The aim is to find which of 10 films with (010) faces has an ionisation energy of 5.090 eV, within 0.100 eV. The ionisation energy is calculated with PBE0@PBE in GPAW, one candidate at a time. The geometries of the crystals come from an earlier relaxation with PBEsol. Earlier calculations provide the band gap for every candidate. These values are collected in the following table.

\begin{tabular}{lrrr}
\hline
candidate & crystal structure & film & band gap (eV) \\
\hline
ZnSb(010) & Pbca & 7.7 Å & 1.62 \\
Si2Ge(010) & C2/m & 7.8 Å, H-capped & 2.54 \\
Zn3CdO4(010) & Cm & 6.6 Å & 3.44 \\
GaIn2As2P(010) & Cm & 8.3 Å & 2.46 \\
Ge2TeS(010) & Cm & 4.0 Å & 2.12 \\
Ca2ZrSnS6(010) & P2\_1/c & 14.0 Å & 2.47 \\
MgSiN2(010) & Pna2\_1 & 6.5 Å & 4.68 \\
SiGeN2O(010) & Cc & 11.3 Å & 4.65 \\
MgZnO2(010) & Cm & 4.9 Å & 4.65 \\
Zn4SeS3(010) & Cm & 7.7 Å & 4.44 \\
\hline
\end{tabular}

Previous work on films with (010) faces indicates that a larger band gap usually accompanies a higher ionisation energy. This relation helps decide which candidate to try next. The search starts with MgSiN2(010). Its calculated ionisation energy is 6.713 eV. To bring the value down toward the target, we move to a smaller band gap with Si2Ge(010), whose band gap is 2.54 eV. Its result is 5.383 eV. Joining the last two results with a straight line points to a band gap of about 2.07 eV. Among those still untried, Ge2TeS(010) (2.12 eV) is nearest, and its result is 5.493 eV. The result for Ge2TeS(010) moved away from the target, contrary to the rule of thumb, so the band gap is evidently not all that counts. The search continues. Since the last result is too high, ZnSb(010) is chosen next for its smaller band gap of 1.62 eV. The calculation gives 5.125 eV. This crystal meets the requirement, and the search is complete after four runs.